Search among crystals of space group P6/mmm for a given density

Which of 13 crystals of space group P6/mmm has a density of 3.28 g/cm³, within 0.30 g/cm³? Candidates are calculated one after another with PBE, run in the unnamed code.

Known in advance for all candidates is the mean atomic mass, given in the following table.

```
candidate  mean atomic mass (u)
TaW2Ge3                   127.8
CdTe                      120.0
Rb3LuBe2                   74.9
Pb3Se                     175.1
SrTa2O2                    96.3
TaPtGe4                   111.1
Si5S                       28.7
La3N                      107.7
Cd                        112.4
B5C2                       11.2
TeS2F2                     45.9
ZnGe2N                     56.2
CsAg2                     116.2
```

Earlier results for crystals of space group P6/mmm show that those with a higher mean atomic mass mostly have a higher density. This was used to guide the choice.

TaW2Ge3 is calculated first. Its density comes out as 12.05 g/cm³. The result is too high, so a crystal with a lower mean atomic mass is taken next: Si5S, with 28.7 u. It gives 3.11 g/cm³. This crystal meets the target. The search was completed in two runs.